The question is this. At which biaxial strain in the (111) plane does the volume per atom of LaTe (rock salt) reach 33.7 Å³, within 0.1 Å³? Calculations with r2SCAN in the unnamed code will answer it. Only the settings -4.5, -3, -1.5 and 0 % can be computed. Values between them are not available.

The first run, at 0 %, gives 34.2 Å³.

So far the result is too high. It is known that stretching a crystal usually gives it more volume. The search therefore moves to −3 %. The value there is 33.7 Å³. This lies within the tolerance of the target, so the search ends.